# Matching a target density in InAuSn (Cm) through the biaxial strain in the (001) plane

At what biaxial strain in the (001) plane does InAuSn (Cm) get a density of 9.539 g/cm³, within 0.010 g/cm³? Calculations with PBEsol in CP2K 2026.2 answer that. Keep in mind that calculations could only be done for 0, +1, +2 and +3 %.

Starting at 0 %, the result is 9.705 g/cm³.

The value so far is too high. Since stretching a crystal usually lowers its density, the next setting to try is +2 %, which gave 9.534 g/cm³.

Close enough: the result is within tolerance, and two runs were needed in total.